Which of 10 crystals that contain hydrogen has a density of 3.09 g/cm³, within 0.20 g/cm³? The density is calculated with PBE in VASP, one candidate at a time.

The table below gives the known mean atomic mass of every candidate.

```
candidate	structure	mean atomic mass (u)
CaGeH4	P4/nbm	19.46
BaH2	CdI2 type	46.45
Sn3H	Cu3Au type	89.28
TiH2	CdI2 type	16.63
Rh2H	antifluorite	68.94
BaH4	P-6m2	28.27
MgH4	I4/mmm	5.67
Al8H	P3m1	24.10
Ca8H	Pm	35.74
ZnH2I4	P1	82.14
```

The choice is guided by earlier results for crystals that contain hydrogen: in these, a higher mean atomic mass mostly accompanies a higher density.

The first candidate is Al8H, whose density comes out as 2.61 g/cm³. This is too low, so a crystal with a higher mean atomic mass is taken next: BaH4, whose mean atomic mass is 28.27 u. It gives 3.07 g/cm³. The crystal therefore meets the requirement, and the search stops after two runs.